We want to find the biaxial strain in the (001) plane at which Co3Ni2Rh (Amm2) has a strain normal to the plane of -0.88 %, within 0.20 %. The runs are done with MACE-MPA-0, using MACE. We should keep in mind that runs can only be made at the following settings: -2.4, -1.2, +1.2 and +2.4 %.

The first calculation is done at +2.4 %. It gives -1.85 %. The value so far is too low. Since a crystal that is stretched in a plane usually gets thinner across it, the next setting should lie on the side this indicates, and so we take -1.2 %, which gives 0.95 %.

Treating the last two runs as lying on a straight line, the target falls at about +1.2 %. At +1.2 %, the nearest available setting, we find -0.95 %. That lies within the tolerance of the target, so the search ends here.